### Searching crystals that contain hafnium for a crystal with the density I need

The question is which of 14 crystals that contain hafnium has a density of 9.3 g/cm³, within 0.2 g/cm³. The density is calculated for one candidate at a time with r2SCAN in VASP. Below are the candidates together with their mean atomic mass, which is known already.

| candidate | structure | mean atomic mass (u) |
|---|---|---|
| HfTaIr6 | P4/mmm | 189.1 |
| Zr3HfN4 | C2/m | 63.5 |
| Hf3Ru2 | P6_3/m | 147.5 |
| ZrHf3Ti2N6 | C2/m | 67.2 |
| Hf8Al4CN3 | P-3m1 | 99.4 |
| Hf5NbC6 | C2/m | 88.1 |
| HfCoRuSi2 | Cmme | 78.9 |
| HfCu | CsCl type | 121.0 |
| HfNb5N6 | R32 | 60.6 |
| Hf3Ni2Si3 | Cmcm | 92.1 |
| HfSi4Ge4C | R3m | 59.3 |
| Hf4TiC2N3 | R3m | 82.8 |
| Zr2Hf4C5N | Cm | 80.9 |
| Sr2Hf2TeO5 | I422 | 74.0 |

Among crystals that contain hafnium, earlier results indicate that a higher mean atomic mass usually goes with a higher density. That trend is used to guide the search. Starting with HfCu, the calculation gives 12.1 g/cm³. The result is too high, so a crystal whose mean atomic mass is lower comes next. That is Hf3Ni2Si3 (92.1 u), which gives 10.2 g/cm³. Following a linear estimate based on the last two results, a mean atomic mass near 78.4 u should hit the target. Among the candidates left, HfCoRuSi2 (78.9 u) is nearest and gives 9.2 g/cm³. This is the crystal we were looking for, so the search stops here.